Using PBE in Quantum ESPRESSO, we look for the pressure at which RbZr2InO6 (I-42m) has a density of 5.959 g/cm³, give or take 0.010 g/cm³. Calculations are only available at the following settings: 0, 2, 4 and 6 GPa.

Our first run is at 0 GPa and gives 5.808 g/cm³.

So far the result is too low. We know that pressure raises the density, and that points the search toward 2 GPa. The run with 2 GPa gave 5.886 g/cm³.

A linear estimate based on the last two runs gives about 3.9 GPa. The closest available choice is 4 GPa, which yields 5.960 g/cm³.

That is inside the tolerance for a target of 5.959 g/cm³, so we stop after three runs.